**Finding the pressure at which MgZn2O3 (P-3m1) reaches a set band gap**

Search over pressure for MgZn2O3 (P-3m1). Target band gap: 2.235 eV within 0.020 eV. Each run is a PBE+D4 calculation in the unnamed plane-wave code. The choice is limited to 0, 3, 6, 9 and 12 GPa. Runs at other settings are not possible.

Starting point: 0 GPa. Result: 1.870 eV. An extreme setting was used for the first run. The value it gave was too low. The search can only move one way from there. 3 GPa came next. It gave 1.965 eV. By a straight line through the last two results, the target lies near 11.5 GPa. 12 GPa is the closest setting available. It yields 2.225 eV. This is within the tolerance. The search ends here.